Target: a mean nearest-neighbour distance of 2.4540 Å for ZnSe (zinc blende), within 0.0010 Å. Variable: biaxial strain in the (110) plane. Method: PBEsol in GPAW. The available settings are limited to 0, +1, +2 and +3 %.

The search begins at 0 %, with a result of 2.4381 Å. The value is too low. Since stretching a crystal usually moves its atoms apart, the next setting is +1 %, which gives 2.4441 Å. A straight line through the last two runs reaches the target at about +2.6 %. The nearest available setting, +3 %, gives 2.4568 Å. Bracketed by +1 % and +3 %. The run at +2 % gives 2.4504 Å. No setting meets the tolerance. The target 2.4540 Å lies between the results of the neighbouring settings +2 % and +3 %, but neither is close enough. The closest is +3 %, at 2.4568 Å. Linear interpolation between the two reaches the target at about +2.6 %.

The following table lists each of the runs above in the order in which they were carried out.

| strain (%) | mean nearest-neighbour distance (Å) |
|---|---|
| 0 | 2.4381 |
| 1 | 2.4441 |
| 3 | 2.4568 |
| 2 | 2.4504 |